### Matching a target longitudinal speed of sound across crystals of three elements

Which of 14 crystals of three elements has a longitudinal speed of sound of 2.62 km/s, within 0.20 km/s? We calculate the longitudinal speed of sound one candidate at a time with PBEsol in GPAW.

The table below lists the volume per atom of each candidate from earlier calculations.

| candidate | volume per atom (Å³) |
|---|---|
| BaAg2S2 (P-3m1) | 23.011 |
| GaInS3 (R3c) | 19.899 |
| RbMgF3 (cubic perovskite) | 13.415 |
| Al2RhOs (Heusler) | 13.328 |
| TiCrSi2 (Imm2) | 13.173 |
| KNa3H4 (Pm-3m) | 16.005 |
| CsPbBr3 (cubic perovskite) | 40.303 |
| LiAsSe2 (P4/mmm) | 19.198 |
| CsLaSe2 (R-3m) | 34.953 |
| BeHgS2 (R3m) | 19.348 |
| ZrTaC2 (P4/mmm) | 11.722 |
| ZrVC2 (P4/mmm) | 10.833 |
| CsCdF3 (cubic perovskite) | 17.711 |
| KSnBi (P6_3mc) | 37.536 |

Earlier results for crystals of three elements suggest a rule of thumb. If the volume per atom is larger, the longitudinal speed of sound is mostly lower, and this steers the search. We begin with BaAg2S2 and obtain a longitudinal speed of sound of 3.79 km/s. This is too high, so we move to a crystal with a larger volume per atom: CsLaSe2, with 34.953 Å³. It gives 3.43 km/s. The result is too high. Next comes CsPbBr3, whose volume per atom is larger at 40.303 Å³, and it yields 2.66 km/s. The search therefore ends with this crystal as the one we are looking for.